The task is to find the pressure at which GaCuSe2 (I-42d) has a density of 5.81 g/cm³, allowing a deviation of 0.02 g/cm³. To do so, we perform calculations with SevenNet-l3i5 in SevenNet. It should be kept in mind that runs are possible at 0, 2, 4 and 6 GPa and at no other settings.

We begin at 0 GPa and obtain 5.35 g/cm³.

The current value is too low. From physics we expect the following: pressure raises the density. Following this, we continue with 4 GPa and obtain 5.66 g/cm³.

If we draw a straight line through the last two runs, it meets the target at roughly 5.9 GPa. We therefore take the nearest available setting, 6 GPa, and obtain 5.80 g/cm³.

This is within the tolerance of the target, so the search ends here after three runs.